At what pressure does the volume per atom of HfTiO4 (Pmmn) come to 10.70 Å³, within 0.03 Å³? This is settled by calculations with SevenNet-0 in SevenNet 0.13.0. Calculations are available only at 0, 2, 4 and 8 GPa.

The first run, at 2 GPa, gives 10.54 Å³.

The value so far is too low. Since pressure lowers the volume per atom, the next setting is 0 GPa, which gives 10.70 Å³. The result meets the target of 10.70 Å³ within the tolerance, so the search stops here.